Finding the thickness of a film with (111) faces at which Li2O (antifluorite) reaches a wanted minimum direct gap

We look for the thickness of a film with (111) faces at which Li2O (antifluorite) has a minimum direct gap of 2.961 eV (to within 0.003 eV), using PBE in Quantum ESPRESSO. Runs can be performed at 5.3, 10.7, 16 and 21.4 Å, but not at any intermediate setting.

At 10.7 Å, the first result is 2.952 eV.
Too low so far. To see which way to move, we add a run at 5.3 Å, giving 2.852 eV.
The last step went the wrong way, so we try 16 Å, on the other side, which gives 2.959 eV.
This lies within the tolerance, which completes the search.